The question is at which share of Na replaced by Li the formation energy of Na5ReO6 (C2/m) equals -1.80 eV/atom, to within 0.02 eV/atom. It is answered by PBEsol calculations carried out in Quantum ESPRESSO. Runs are available only at the following settings: 0, 40, 80 and 100 %.

First run: setting 0 %, result -1.77 eV/atom. The first run used a setting at one end of the available range and gave a value above the target. Only settings on one side remain. The next run uses 40 % and gives -1.86 eV/atom. 0 % and 40 % are neighbouring settings, and the target of -1.80 eV/atom lies between their results. Neither result is within the tolerance. The closer one is obtained with 0 %: -1.77 eV/atom. Linear interpolation between the two results reaches the target at about 13 %.